## The band gap of crystals of three elements: locating a target value

Which of the 13 crystals of three elements has a band gap of 1.05 eV? A result within 0.10 eV is accepted, and the band gap is obtained for each candidate separately from B3PW91 calculations in PySCF. Prior to these calculations, each crystal structure was relaxed with PBE+D3(BJ). The following table gives the known mean atomic mass of every candidate.

```
candidate	structure	mean atomic mass (u)
In2Se2S	P3m1	83.9
AlB3N4	Pmm2	14.4
Al2TeSe	P-6m2	65.1
LaAlTe3	P3m1	109.7
WMoSe4	P-6m2	99.3
SnSeS	P6_3mc	76.6
SiPbCl6	C2	56.0
Cd2AsI	P3m1	106.7
LiCuBr2	P-4m2	57.6
CuSbCl4	C2/m	54.5
MoSeS	R3m	69.0
Bi2Te2Se	R3m	150.4
Al2PN	P-6m2	24.7
```

Earlier results for crystals of three elements show that those with a higher mean atomic mass mostly have a smaller band gap. This is used to guide the choice of the next candidate. WMoSe4 is calculated first. The result is 1.71 eV. This is too high, so a crystal with a higher mean atomic mass is taken next: LaAlTe3, whose mean atomic mass is 109.7 u. It gives 1.42 eV. Since the result exceeds the target, the next candidate should have a higher mean atomic mass. Bi2Te2Se is chosen (150.4 u), and 1.06 eV is obtained. The crystal sought has thus been found, after three runs.